Target: a volume per atom of 37.87 Å³ for CsSrCl3 (P1), with a tolerance of 0.90 Å³. The setting to vary is the share of Cl replaced by I, and the calculations use PBE in GPAW. We can only run the calculations at 0, 33.3, 66.7 and 100 %.

Run one is at 100 %. It gives 54.93 Å³.

The value from the first run, made at the extreme setting, is too high. With only one direction left, we take 33.3 % next. The result is 43.63 Å³.

The last step went the right way but not far enough, so we go further, to 0 %. It gives 37.30 Å³.

That result is close enough to the target of 37.87 Å³, and we stop after three runs.

If exactly 37.87 Å³ were needed, interpolation between the runs points to about 3.0 %.